# Finding the share of Zn replaced by Ag at which LiZn3 (P6_3/mmc) reaches a target lattice parameter c

For LiZn3 (P6_3/mmc), the share of Zn replaced by Ag is sought at which the lattice parameter c equals 4.3350 Å to within 0.0040 Å. The runs use PBEsol in GPAW 26.7.0. Calculations can be done at 0, 5.56, 8.33 and 16.67 % and at no other setting.

A first calculation at 0 % yields 4.2918 Å.

A value that is too low at the outermost setting leaves a single direction open. The search therefore continues with 8.33 % and obtains 4.3346 Å.

With this value the target of 4.3350 Å is met, and no further run is needed.